# The thickness of a film with (110) faces at which Al5CoNi4 (P4/m) reaches a given mean nearest-neighbour distance

This part of the data set asks at which thickness of a film with (110) faces the mean nearest-neighbour distance of Al5CoNi4 (P4/m) reaches 2.4435 Å, within 0.0020 Å. The answer comes from calculations with MACE-MPA-0 in MACE 0.3.16. The data set contains runs for 4.6, 9.1, 13.7 and 18.3 Å, and for no other settings.

At 18.3 Å, the first calculation gives 2.4630 Å. The search started at one end of the available settings. That first value is too high, so the remaining candidates all lie on one side, and 13.7 Å comes next. Its result is 2.4580 Å. Since the last step did not go far enough, 4.6 Å is tried next, and it gives 2.4212 Å. The target lies between the results at 4.6 Å and 13.7 Å, so the next run is at 9.1 Å, between the two. It gives 2.4438 Å. That lies close enough to the target of 2.4435 Å, so no further runs are needed.

The table below lists all of the runs described above, in the order in which they were made.

```
thickness (Å)  mean nearest-neighbour distance (Å)
18.3                                        2.4630
13.7                                        2.4580
4.6                                         2.4212
9.1                                         2.4438
```